# Searching crystals that contain chlorine for a target formation energy

The task is to find, among 10 crystals that contain chlorine, a crystal whose formation energy lies within 0.05 eV/atom of -2.68 eV/atom. Candidates are calculated one after the other with MS2 in VASP 6.6.1.

The table below collects the volume per atom of the candidates, as found in earlier calculations.

\begin{tabular}{lrr}
\hline
candidate & structure & volume per atom (Å³) \\
\hline
Ca6As3BrCl2 & P31m & 30.8 \\
CsSnBrCl2 & P4/mmm & 36.1 \\
Rb2CdI2Cl2 & I4/mmm & 36.8 \\
La2Br3Cl3 & P-6 & 28.9 \\
SrCl2 & fluorite & 28.6 \\
CsCdCl3 & cubic perovskite & 29.2 \\
Rb2CdCl4 & I4/mmm & 31.8 \\
Li6MgCl8 & Fm-3m & 17.7 \\
CsSnIBrCl & Pmmm & 40.6 \\
SrCl2 & Pnnm & 33.6 \\
\hline
\end{tabular}

Earlier results for crystals that contain chlorine show that those with a larger volume per atom mostly have a higher formation energy. This guides the choice of the next candidate.

La2Br3Cl3 is calculated first. Its formation energy is -2.39 eV/atom.

With the value too high, a candidate with a smaller volume per atom follows. SrCl2 (fluorite), whose volume per atom is 28.6 Å³, gives -2.65 eV/atom.

With a value of -2.65 eV/atom, SrCl2 (fluorite) meets the target of -2.68 eV/atom, after two runs in total.